### Search over pressure for a target heat capacity at 300 K of MgGeO3 (R-3)

I wanted to find the pressure at which the heat capacity at 300 K of MgGeO3 (R-3) reaches 17.18 J/(K·mol of atoms), within 0.04 J/(K·mol of atoms), using PBEsol calculations in VASP. I can only run calculations at the following settings: 0, 4, 8 and 12 GPa.

I started at 0 GPa and obtained 18.06 J/(K·mol of atoms). I started at the end of the available range and got a value that was too high. That leaves only the settings on one side, and I continued with 8 GPa, which gave 17.44 J/(K·mol of atoms). A straight line through the last two runs reaches the target at about 11.4 GPa. The nearest available setting is 12 GPa, which gave 17.16 J/(K·mol of atoms). The result lies within the tolerance of the target, so no further runs are needed.